## Searching crystals that contain hafnium for a target effective hole mass

We searched 9 crystals that contain hafnium for one with an effective hole mass of 0.599 mₑ, within 0.020 mₑ. Each candidate was calculated in turn with rev-vdW-DF2 in VASP 6.6.1. Earlier calculations give the band gap of every candidate. These values are listed below.

| candidate | structure | band gap (eV) |
|---|---|---|
| HfSn4Se10 | P-3m1 | 0.35 |
| HfPtSe2S2 | Pm | 0.50 |
| Zr3Hf2Se3S7 | P3m1 | 0.37 |
| ZrHfPtSe6 | R3 | 0.55 |
| Zr2HfSe3S3 | P3m1 | 0.47 |
| HfSn2SeS5 | Cm | 0.44 |
| HfSnS4 | P3m1 | 1.05 |
| HfCdCl6 | R-3m | 3.71 |
| Hf4Se7S | P3m1 | 0.32 |

For crystals that contain hafnium, earlier results show that the effective hole mass is mostly larger where the band gap is larger. The search made use of this.

For HfPtSe2S2, the first candidate, the effective hole mass is 0.798 mₑ. The value is too high. The next candidate, HfSn4Se10, has a smaller band gap of 0.35 eV and gives 0.589 mₑ. Its value matches 0.599 mₑ within the tolerance, so this crystal is the one we looked for.